Pressure required for a target lattice parameter a in LaLuAl2O6 (P4/mmm)

A target lattice parameter a of 3.746 Å, with a tolerance of 0.001 Å, is set for LaLuAl2O6 (P4/mmm). The required pressure is located by calculations with PBE in VASP 6.6.1. Runs are possible only at the following settings: 0, 1.5, 3 and 4.5 GPa.

The search is started at 4.5 GPa, where 3.719 Å is obtained. The value obtained so far is too low. Since pressure usually shortens the lattice parameters, 1.5 GPa was run next, and 3.736 Å was obtained. A straight line through the last two runs reaches the target at about -0.3 GPa. The nearest available setting, 0 GPa, gives 3.745 Å. This lies within the tolerance of the target, and the search is stopped here.